The search covers 12 crystals that contain vanadium, with the goal of a formation energy of -2.333 eV/atom to within 0.080 eV/atom. Candidates are calculated one by one with PBEsol as implemented in VASP. Before the search, the mean atomic mass of all candidates is known. The values are given below.

```
candidate  structure  mean atomic mass (u)
VW2CN2            Cm                    76
NbVIr2O8        Immm                    55
Ta3VS10         Amm2                    65
NbVO4          I-4m2                    35
HfV2Si3         Cmmm                    61
HfTi2V2N5       R-3m                    45
V2SiGe          Pmmm                    51
V2O5            Pbam                    26
Sc5VN6         P-3m1                    30
Zr3VC2N2         R3m                    47
Ta3V2CrC6       C2/m                    64
K6NbVSe8          R3                    63
```

Earlier results for crystals that contain vanadium indicate that the mean atomic mass and the formation energy mostly rise together. Candidates with a higher mean atomic mass are therefore expected to have a higher formation energy. The first candidate is Ta3VS10, whose formation energy comes out as -0.544 eV/atom. Since the result is above the target, a crystal with a lower mean atomic mass is chosen next. This is Sc5VN6, whose mean atomic mass is 30 u, and its result is -1.939 eV/atom. The result lies above the target, so the search turns to V2O5, whose mean atomic mass of 26 u is lower. Its calculated value is -2.313 eV/atom. For V2O5, the result of -2.313 eV/atom agrees with -2.333 eV/atom within the tolerance, completing the search after three runs.